Goal: a pressure of 3.0 GPa (within 0.5 GPa) for PtGe (Pnma), to be reached by adjusting the biaxial strain in the plane normal to [001]. All runs used PBE in the unnamed plane-wave code. The runs were limited to -3.85, -2.16, -1.42, -0.64, +0.19, +0.44, +1.4, +1.79 and +3.1 %. No other settings were possible.

The first run, at +1.79 %, gave -2.2 GPa. Result too low. Because stretching a crystal lowers the pressure in it, the search moved to +0.44 %, which returned -0.6 GPa. A straight line through the last two runs reached the target at about -2.60 %. The nearest available setting was -2.16 %, which gave 3.2 GPa. That met the target within the tolerance. The search was closed after three runs.